**In search of the right pressure: the mean nearest-neighbour distance of BaLiF3 (cubic perovskite)**

At which pressure does the mean nearest-neighbour distance of BaLiF3 (cubic perovskite) come to 2.129 Å, within 0.003 Å? I tried to answer this with PBEsol calculations in CP2K 2026.2. I could only run the calculations at 0, 2, 4, 6 and 8 GPa, so the answer has to come from those settings.

I started at 0 GPa and got 2.163 Å.

So far the value was too high. It is well established that pressure usually brings the atoms closer together, so the next setting to try was 2 GPa, and it gave 2.145 Å.

Fitting a straight line to the last two runs points to about 3.8 GPa. The nearest setting, 4 GPa, gives 2.129 Å.

That is close enough to the target of 2.129 Å, so the search ends after three runs.